Using PBEsol in VASP, we look for the strain along [001] under uniaxial stress at which the density of WO3 (ReO3 type) equals 7.009 g/cm³ to within 0.010 g/cm³. We can run the calculation at -1.6, -0.8, 0, +0.8 and +1.6 %, and at no other setting.

Our starting point is 0 %, which gives 6.968 g/cm³. The result so far is too low, and stretching a crystal usually lowers its density. On that basis the search continues with −0.8 %, which returns 7.016 g/cm³. At −0.8 % we obtain 7.016 g/cm³, close enough to 7.009 g/cm³. That ends the search after two runs.